**Setting the band gap of Zn4CdS5 (P3m1) through the biaxial strain in the (0001) plane**

At which biaxial strain in the (0001) plane does the band gap of Zn4CdS5 (P3m1) come to 2.71 eV, within 0.02 eV? I answered this with calculations using mBJ in VASP. Before these calculations, I relaxed all structures with r2SCAN. Only -2, -1, 0, +1 and +2 % can be used as settings.

A first run at 0 % results in 2.81 eV.

This is above the target, and a single run does not show which way to go, so I made a second run at -1 %. It gives 2.72 eV.

This is within the tolerance of the target, so I stopped the search here.